Which of 8 crystals of space group I-43m has a minimum direct gap of 2.045 eV, within 0.050 eV? The minimum direct gap is calculated for one candidate at a time, with G0W0@PBE in VASP. The crystal structures were relaxed beforehand with another method, PBEsol. For each candidate, the known mean atomic mass is shown in the table.

```
candidate  mean atomic mass (u)
TaTl3Se4                    139
Na3PSe4                      52
Na3SbS4                      40
NbTl3Se4                    128
Na3SbSe4                     63
Na3AsSe4                     57
Na3AsS4                      34
Na3PS4                       29
```

Earlier results for crystals of space group I-43m show a trend. Those with a higher mean atomic mass mostly have a smaller minimum direct gap. We use this to guide the choice. First, Na3AsS4 is calculated. The result is 3.114 eV. This is too high, so the next candidate has a higher mean atomic mass: Na3SbSe4, with 63 u. It gives 2.037 eV. This matches the target of 2.045 eV. The search stops with this crystal.